The distance to the site's neighbours of Li3NbS4 (P-43m) depends on the share of S replaced by As. Target: 2.7295 Å, tolerance 0.0090 Å. Each run is an r2SCAN calculation in VASP. We can run at 0, 6.25, 12.5 and 25 % and at no other setting.

The first run is at 6.25 %. It gives 2.6989 Å.

The result falls short. A second setting is needed to see the slope. At 12.5 % we get 2.7020 Å.

The last step went the right way but not far enough. Next is 25 %, further on. It gives 2.7236 Å.

This falls within the tolerance, and the search is done.

For reference, each run is listed below in sequence.

| share replaced (%) | mean distance to neighbours (Å) |
|---|---|
| 6.25 | 2.6989 |
| 12.5 | 2.7020 |
| 25 | 2.7236 |